**Which of the crystals of space group Pm that contain tellurium has the wanted effective hole mass**

The question was which of 11 crystals of space group Pm that contain tellurium had an effective hole mass of 0.371 mₑ, within 0.004 mₑ. We calculated the effective hole mass one candidate at a time, with r2SCAN in GPAW.

We started from earlier results. The table gives the band gap for each candidate.

| candidate | band gap (eV) |
|---|---|
| Mg3Zn2CdTe6 | 1.78 |
| Zn7HgTe8 | 1.32 |
| Be7HgTe8 | 1.47 |
| Mg2Zn2Cd4Te5Se3 | 1.20 |
| Zn7HgTe7Se | 1.01 |
| MgZn3Cd4Te5Se3 | 1.15 |
| Mg2BeCd2HgTe6 | 1.59 |
| ZnCd3Te4 | 1.22 |
| Mg3Zn5Te8 | 2.08 |
| Mg3Zn2Cd3Te8 | 1.65 |
| ZnCd3Te2SeS | 0.32 |

Among crystals of space group Pm that contain tellurium, a larger band gap had mostly gone with a larger effective hole mass in earlier results. We used this to choose. The search began with Mg3Zn2CdTe6, which gave 0.337 mₑ. That was too low. So a crystal with a larger band gap came next: Mg3Zn5Te8, with 2.08 eV. It gave 0.371 mₑ. This was the crystal we were looking for. The search stopped.